# Search over pressure for a target lattice parameter c in Si3GeC2 (C222)

Using r2SCAN in VASP, we searched for the pressure that brings the lattice parameter c of Si3GeC2 (C222) to 4.75 Å, with a tolerance of 0.01 Å. Only the settings 0, 3, 6 and 9 GPa were available for runs, and no values between them have been computed.

We began at 0 GPa and obtained 4.77 Å. Since pressure usually shortens the lattice parameters, and the value found so far was too high, the search shifted to 3 GPa, where the result was 4.74 Å. The result matches the target of 4.75 Å within the tolerance, and with two runs made the search was finished. Exactly 4.75 Å would, on interpolating between the runs, be reached at about 2.00 GPa.